A search among crystals that contain nitrogen for a given shear modulus

The task is to find, among 14 crystals that contain nitrogen, one with a shear modulus of 59 GPa ± 5 GPa. Candidates are calculated one by one with MACE-MPA-0 in MACE 0.3.16. The candidates and their volumes per atom from earlier calculations are listed in the table.

| candidate | structure | volume per atom (Å³) |
|---|---|---|
| YScN2 | I4_1/amd | 13.2 |
| YScN2 | P4/mmm | 13.3 |
| HfWN2 | P-6 | 11.5 |
| Ti4In2NO | P-3m1 | 14.5 |
| AlGaIn6N8 | P3m1 | 14.7 |
| Ga3SbPN | Cm | 19.7 |
| LuSc2InN4 | P2/m | 12.2 |
| Sc4GaIn3N8 | Pm | 11.9 |
| YScAl2N4 | Pm | 13.1 |
| Hf2SiN4 | spinel | 11.5 |
| YAlAsN | P3m1 | 20.7 |
| TaNb2CN2 | P-6m2 | 11.1 |
| Cr2Mo2CN3 | P-6m2 | 9.3 |
| InAlN2 | P4/mmm | 11.0 |

For crystals that contain nitrogen, earlier results link volume per atom and shear modulus. A larger volume per atom usually comes with a lower shear modulus. The next candidate is chosen on this basis.

First comes YScN2 (I4_1/amd), with a shear modulus of 129 GPa. The result lies above the target. Next is YAlAsN, with a larger volume per atom of 20.7 Å³. It gives 17 GPa. The result is below the target, so a crystal with a smaller volume per atom comes next. This is AlGaIn6N8, with 14.7 Å³. Its result is 61 GPa. AlGaIn6N8 meets the target with 61 GPa. That took three runs.